**Finding the pressure that gives Si7Ge4C3 (Imm2) a target lattice parameter a**

Which pressure brings the lattice parameter a of Si7Ge4C3 (Imm2) to 3.4861 Å, within 0.0040 Å? Calculations with PET-OMAD-S in UPET can answer this. The available settings are limited to 0, 2.5, 5 and 10 GPa, so the answer has to be taken from among these.

At 0 GPa, the calculation gives 3.5101 Å.

Because pressure usually shortens the lattice parameters, and the current value is too high, the appropriate next step is 5 GPa. The run there gives 3.4642 Å.

A straight line through the last two runs reaches the target at about 2.6 GPa. The nearest available setting is 2.5 GPa, which gave 3.4861 Å.

With the result inside the tolerance, the search stops at this point.